For PbO (single layer), the strain along the line at right angles to a shortest lattice vector under uniaxial stress is varied until the band gap comes within 0.005 eV of 5.036 eV, with each setting calculated in GPAW at the GLLB-SC level. Prior to these calculations, all structures were relaxed with r2SCAN. The available settings are limited to -2.4, -1.2, 0, +1.2 and +2.4 %, and no runs are possible at other values.

A first calculation at +1.2 % yields 5.004 eV.
The result is too low, and one run does not show which way the setting should be changed. A second run is therefore made at −1.2 %, giving 4.962 eV.
The last two runs are joined by a straight line, which meets the target at roughly +3.0 %. A run at +2.4 %, the nearest available setting, yields 5.037 eV.
The target is thereby met within the tolerance, so no further runs are made.